**Target ionisation energy for SiGe (zinc blende) and the thickness of a hydrogen-capped film with (110) faces that gets there**

This search looks for the thickness of a hydrogen-capped film with (110) faces giving SiGe (zinc blende) an ionisation energy of 5.5 eV, with a tolerance of 0.1 eV. Each run is an HSEsol calculation in VASP. The geometries used here come from an earlier relaxation with PBEsol. The set-up allows 3.9, 5.9, 7.9 and 9.8 Å only, so any answer has to come from one of these.

A first calculation at 9.8 Å comes out at 4.9 eV.

As the opening run used the end-most setting and the result was too low, the search can only go one way from here. 7.9 Å gave 5.0 eV.

Right direction, too short a step. Moving on to 5.9 Å gives 5.2 eV.

Going the right way, though not yet far enough. At 3.9 Å the result is 5.5 eV.

This meets the target of 5.5 eV to within the tolerance, and the search ends.